# Biaxial strain in the (0001) plane needed for a chosen volume per atom in GaAlN2 (P3m1)

Target: a volume per atom of 11.58 Å³ for GaAlN2 (P3m1), within 0.04 Å³. Setting: biaxial strain in the (0001) plane. Method: PET-OMat-S in UPET 0.3.1. The available settings are limited to -2.4, -1.2, 0, +1.2 and +2.4 %.

Run one is at −2.4 % and comes out at 10.77 Å³.
The value so far is too low. Since stretching a crystal usually gives it more volume, the next run uses 0 %, which gives 11.19 Å³.
The last two runs, joined by a straight line, suggest about +2.2 %. At +2.4 %, the nearest setting on offer, the result is 11.60 Å³.
This is close enough to 11.58 Å³, and the search ends.

The table below lists every run described above, in the order in which it was made.

```
strain (%)  volume per atom (Å³)
−2.4                       10.77
0                          11.19
2.4                        11.60
```